Calculations with PBEsol in VASP serve to find the pressure at which the lattice parameter a of HfCo2Si2 (I4/mmm) equals 3.6784 Å within 0.0050 Å. Calculations are available only at 0, 4, 8, 12 and 16 GPa.

At 8 GPa, the first run yields 3.6422 Å. It is known that pressure usually shortens the lattice parameters. As the current value is too low, the next run uses 0 GPa and gives 3.6883 Å. The target lies between the results at 0 GPa and 8 GPa, so the next run is at 4 GPa, between them. It gives 3.6640 Å. Between the neighbouring settings 0 GPa and 4 GPa the value passes through the target of 3.6784 Å, but neither result is within the tolerance. Of the two, 0 GPa comes closest, with 3.6883 Å. Interpolating linearly, the target would be reached near 1.6 GPa.